At which share of Pb replaced by Si does the effective hole mass of ZnPbCl6 (single layer) reach 3.4 mₑ, within 0.1 mₑ? This is answered by calculations with PBEsol in VASP 6.6.1. The possible settings for a run are limited to 0, 33.3, 66.7 and 100 %, so the answer has to be found among these values.

Starting at 100 %, the result is 1.8 mₑ. At the outer end of the range, the first run fell short of the target. This leaves one direction open, and the protocol continues with 66.7 %. The value obtained there is 2.3 mₑ. The last step went the right way but not far enough, so the next run is at 33.3 %, further on. It gives 3.4 mₑ. The deviation from the target is now within the tolerance. The search therefore ends after three runs.